Identifying a crystal with a specified density among crystals that contain manganese

Among 11 crystals that contain manganese, we searched for one with a density of 12.24 g/cm³ to within 0.30 g/cm³. Each candidate was calculated in turn with PBEsol as implemented in VASP.

For all candidates, the mean atomic mass is known in advance, as listed below.

```json
[
  {"candidate": "La2MnO4 (I4/mmm)", "mean atomic mass (u)": 56.68},
  {"candidate": "Mn2FeO3 (P-3m1)", "mean atomic mass (u)": 35.62},
  {"candidate": "Mn2FeSn (Ama2)", "mean atomic mass (u)": 71.11},
  {"candidate": "MnCr2B2 (P4/mbm)", "mean atomic mass (u)": 36.11},
  {"candidate": "MnFeBiSbO6 (R3)", "mean atomic mass (u)": 53.75},
  {"candidate": "Mn2InB2 (Cmmm)", "mean atomic mass (u)": 49.26},
  {"candidate": "MnCoNiPt (P4mm)", "mean atomic mass (u)": 91.91},
  {"candidate": "MnRh2Si (Heusler)", "mean atomic mass (u)": 72.21},
  {"candidate": "MnGaSe2Br (P2/m)", "mean atomic mass (u)": 72.50},
  {"candidate": "MnFeNi9Pt (P3m1)", "mean atomic mass (u)": 69.51},
  {"candidate": "Mn2Co3Pt3 (Pmm2)", "mean atomic mass (u)": 108.99}
]
```

For crystals that contain manganese, earlier results indicate that the density is mostly higher where the mean atomic mass is higher. The choice of candidates follows this trend. The first calculation, for MnGaSe2Br, gave 5.10 g/cm³. To raise the result, the next candidate needed a higher mean atomic mass. Mn2Co3Pt3, with 108.99 u, gave 14.34 g/cm³. A linear estimate from the last two results places the target near a mean atomic mass of 100.70 u. The closest remaining candidate is MnCoNiPt (91.91 u), which gave 12.37 g/cm³. It is therefore the crystal that was looked for. The search required three runs.